**A search over crystals of space group Pmn2_1 for a chosen value of density of states near the Fermi level**

Among 12 crystals of space group Pmn2_1, we look for one with a density of states near the Fermi level of 0.448 states/eV per atom, within 0.010 states/eV per atom. The density of states near the Fermi level is calculated with RPBE in GPAW 26.7.0 for one candidate after another. The atomic positions and cell shapes come from an earlier relaxation with PBEsol.

The table below lists the mean atomic mass of each candidate, which is already known.

\begin{tabular}{lr}
\hline
candidate & mean atomic mass (u) \\
\hline
CoNiB2 & 34.8 \\
CoPtB2 & 68.9 \\
HgGeB2C & 61.4 \\
GaPt2Sb & 145.4 \\
NiPdSi2 & 55.3 \\
HgSnB2C & 70.6 \\
Pt2SiGe & 122.7 \\
CrCoB2 & 33.1 \\
PdIrSi2 & 88.7 \\
MnCoB2 & 33.9 \\
PdPtSi2 & 89.4 \\
FeCoB2 & 34.1 \\
\hline
\end{tabular}

For crystals of space group Pmn2_1, earlier results suggest that mean atomic mass and density of states near the Fermi level mostly move in opposite directions. A candidate with a higher mean atomic mass is therefore likely to have a lower density of states near the Fermi level, and we choose accordingly.

The first candidate is HgSnB2C, and its density of states near the Fermi level comes out as 0.252 states/eV per atom. Too low, then, and so the next candidate should have a lower mean atomic mass. We take CoNiB2 (34.8 u) and find 0.450 states/eV per atom. That is close enough to the target of 0.448 states/eV per atom, so this crystal is our answer.